The question is which pressure brings the lattice parameter a of Re7Mo3 (P3m1) to 2.7290 Å, with a tolerance of 0.0010 Å. It is answered with PBEsol calculations in VASP. Results can be obtained for 0, 2.5, 5, 7.5 and 10 GPa, and for no setting in between or beyond.

The search begins at 0 GPa, which gives 2.7516 Å.
So far the result is too high. It is known that pressure usually shortens the lattice parameters. This points to 2.5 GPa as the next setting, and it gives 2.7458 Å.
From a straight line through the two latest points, the target lies at about 9.7 GPa. At 10 GPa, the nearest setting, the result is 2.7287 Å.
The result lies close enough to the target of 2.7290 Å, so no further run is needed.